This study searches 14 crystals that contain arsenic for a band gap of 0.766 eV within 0.100 eV. Each candidate is evaluated in turn with HSE06@PBE as implemented in GPAW. Prior to these calculations, all structures were relaxed using PBE. The mean atomic mass, already known for every candidate, is listed below.

```
candidate         structure  mean atomic mass (u)
BaSrAs4O12             P2/m                 39.81
LiZnAs         half-Heusler                 49.08
Al3GaAs3P                Cm                 50.80
ZnSiAs2               I-42d                 60.83
Al2Ga3AsP4             Imm2                 46.20
AlGa2As3                 R3                 65.20
Mg3AsP                 Cmme                 35.76
Al2GaInSb2As2            C2                 78.98
Al6As5P                P3m1                 47.29
KAs4ClO6             P6/mmm                 39.19
Ga3SbAsP               Imm2                 72.80
Al2GaB3As6               Cm                 50.47
Al3As2P                  Cm                 43.63
CaZnAsI                Pmm2                 76.82
```

In the case of crystals that contain arsenic, earlier work shows that a higher mean atomic mass is largely associated with a smaller band gap, and the search is steered accordingly.

1. The initial calculation, for AlGa2As3, returns a band gap of 1.165 eV.
2. Since the result lies above the target, the next candidate should have a higher mean atomic mass. The choice is Ga3SbAsP (72.80 u), giving 0.766 eV.

Agreement with 0.766 eV is achieved within the tolerance, identifying this crystal as the one sought.